# Finding a target longitudinal speed of sound among crystals of three elements

We calculate the longitudinal speed of sound of 10 crystals of three elements one by one with MACE-MPA-0 in MACE until one lands within 0.100 km/s of 6.015 km/s. Below, the table shows the mean atomic mass already available for all candidates.

```
candidate  structure  mean atomic mass (u)
NbSiC2        P6_3mc                    36
ZnCd2O3         C2/m                    56
In3As2P         Pmm2                    88
AlCoAg          I4mm                    65
TaNb2N5       Cmc2_1                    55
MgTl2N2         R-3m                    92
Pb2SeS          C2/m                   131
HfWSi4          Cmmm                    79
ZrCoF6         Fm-3m                    33
CoMoP2         P-3m1                    54
```

Earlier results show a trend within crystals of three elements. A higher mean atomic mass mostly comes with a lower longitudinal speed of sound, which points to the next candidate.

First, MgTl2N2 yields 3.630 km/s. To raise the value, we pick a crystal with a lower mean atomic mass, NbSiC2 at 36 u. It gives 6.355 km/s. The result exceeds the target. We move to a higher mean atomic mass and take CoMoP2 (54 u), which yields 7.226 km/s. CoMoP2 breaks the rule of thumb and moves the value away from the target. Other factors besides mean atomic mass clearly matter, so the search proceeds. To bring the value down, we pick a crystal with a higher mean atomic mass, HfWSi4 at 79 u. It gives 6.067 km/s. That value meets the target, which identifies this crystal and ends the search.